Step by step: setting the density of Si2GeSn (P3m1) with the pressure

At which pressure does the density of Si2GeSn (P3m1) reach 4.13 g/cm³? We allow a tolerance of 0.01 g/cm³ and find the answer with GFN1-xTB calculations in tblite 0.8.0. Before we look for an answer, keep in mind that calculations can only be run at a fixed set of settings, namely 0, 1, 2 and 4 GPa.

To start, we run the calculation at 1 GPa. It gives 4.18 g/cm³. The value so far is too high. We know that pressure raises the density, so the next setting should lie on the side this points to. We try 0 GPa, which gives 4.13 g/cm³. That result lies within the tolerance, and we can stop here. The search took two runs.